Identifying a crystal with the required longitudinal speed of sound among crystals that contain cadmium

This section describes a search among 12 crystals that contain cadmium for one whose longitudinal speed of sound equals 4.313 km/s, within 0.040 km/s. Each candidate is calculated individually with Stillinger-Weber in LAMMPS.

Earlier calculations provide the mean nearest-neighbour distance for every candidate, as summarised in the following table.

| candidate | mean nearest-neighbour distance (Å) |
|---|---|
| Cd2TeSe (P-4m2) | 2.6824 |
| ZnCd4Te2Se2S (Cm) | 2.5724 |
| Cd3HgTe2Se2 (Pmm2) | 2.6968 |
| CdHg4S5 (I-4m2) | 2.5340 |
| Zn5CdTe3Se3 (P3m1) | 2.5302 |
| Cd3Te2Se (I-4m2) | 2.7235 |
| Zn4Cd6Te3SeS6 (P1) | 2.4775 |
| Cd6Te4SeS (P3) | 2.6619 |
| Cd3Te2S (P3m1) | 2.6594 |
| Zn2Cd4Te3S3 (C2) | 2.5313 |
| Cd4HgS5 (R3m) | 2.5274 |
| Cd5HgSeS5 (P31m) | 2.5343 |

Among crystals that contain cadmium, a larger mean nearest-neighbour distance has mostly been found together with a lower longitudinal speed of sound in earlier results, and the search is directed accordingly.

Starting with Cd2TeSe, the result obtained is 3.702 km/s. The value lies below the target. The search therefore moves to ZnCd4Te2Se2S, whose mean nearest-neighbour distance of 2.5724 Å is smaller, and obtains 3.954 km/s. Being below the target, this result points to a crystal with a smaller mean nearest-neighbour distance. Zn4Cd6Te3SeS6, whose mean nearest-neighbour distance is 2.4775 Å, gives 4.566 km/s. From the last two results, a linear estimate indicates a mean nearest-neighbour distance of approximately 2.5167 Å. The next candidate is therefore Cd4HgS5 (2.5274 Å), with the result 4.565 km/s. The value lies above the target. The search therefore moves to CdHg4S5, whose mean nearest-neighbour distance of 2.5340 Å is larger, and obtains 3.809 km/s. Since the result falls short of the target, the next candidate should have a smaller mean nearest-neighbour distance. Zn5CdTe3Se3, at 2.5302 Å, is selected and yields 4.335 km/s. This crystal meets the criterion, and no further candidates need to be examined.